Calculations with CHGNet 0.3.0 in the chgnet package were used to establish at which biaxial strain in its plane the mean nearest-neighbour distance of PtSeS (single layer) comes to 2.448 Å, with a tolerance of 0.001 Å. Runs can be carried out at 0, +1.2, +2.4 and +4.8 % and at no other settings.

The first setting tested was +4.8 %, giving 2.461 Å. Because stretching a crystal usually moves its atoms apart, a result that is too high indicates on which side the next setting lies. +2.4 % was therefore run, giving 2.449 Å. The required value of 2.448 Å is reproduced within the tolerance. No further settings were tried.